# Tuning the mean nearest-neighbour distance of GeO2 (Pccn) through the biaxial strain in the (001) plane

We look for the biaxial strain in the (001) plane that gives GeO2 (Pccn) a mean nearest-neighbour distance of 1.765 Å, within 0.001 Å, using PBEsol calculations in GPAW. The available runs cover 0, +1.5, +3 and +4.5 % and nothing in between.

The search opens at 0 %, where the result is 1.749 Å.

The value so far is too low. Since stretching a crystal usually moves its atoms apart, the next setting to try is +1.5 %, which gives 1.753 Å.

That step went the right way but not far enough, so the next run goes further, to +4.5 %. It gives 1.765 Å.

With the target reached within the tolerance, no further runs are needed. In total the search took three runs.